The task is to find the share of S replaced by Te that brings the electronic permittivity of MgCdS2 (Cm) to 5.86 within 0.08. To this end, calculations were performed with r2SCAN in the unnamed code. Only the settings 0, 25, 50, 75 and 100 % are open to calculation in the present work.

The initial run was made at 0 % and produced 4.51. The starting setting was the most extreme one available. Its value fell short of the target. Settings on the far side do not exist, so the search moved the other way. With 25 %, the value is 5.02.

A straight line through the last two runs reaches the target at about 66 %. The nearest available setting is 75 %, which gave 5.83. The search is therefore complete, having required three runs in total.